Suppose we need the volume per atom of SiGeSnPb (Pmm2) to be 29.477 Å³, to within 0.080 Å³. At which biaxial strain in the (001) plane does that happen? Calculations with PET-OMAD-S in UPET can tell us. Keep in mind that runs can only be done at the following settings: -3, -1.5, 0, +1.5 and +3 %.

As a first run, we take 0 %. This gives 29.091 Å³.

So far the value is too low. Since stretching a crystal usually gives it more volume, the next setting should lie on the side this points to, so we try +1.5 %. It gives 29.454 Å³.

This result is close enough to the target of 29.477 Å³, and the search stops here after two runs.